For LaYO3 (P3m1), the question is which pressure gives a lattice parameter c of 5.7942 Å, with a tolerance of 0.0200 Å. The runs use LDA in CP2K 2026.2. Calculations are available only at 0, 5, 10 and 20 GPa.

At 0 GPa, the first calculation gives 5.8568 Å. The value found up to this point is too high. Pressure usually shortens the lattice parameters, so the search moves to 10 GPa, where the result is 5.6296 Å. Drawing a straight line through the last two results puts the target near 2.8 GPa. The run is made at 5 GPa, the nearest available setting, and gives 5.7376 Å. Since 0 GPa and 5 GPa are neighbouring settings whose results bracket the target of 5.7942 Å, and neither is within the tolerance, no setting fits. The best available is 5 GPa, giving 5.7376 Å. Joining the two results by a straight line suggests about 2.6 GPa.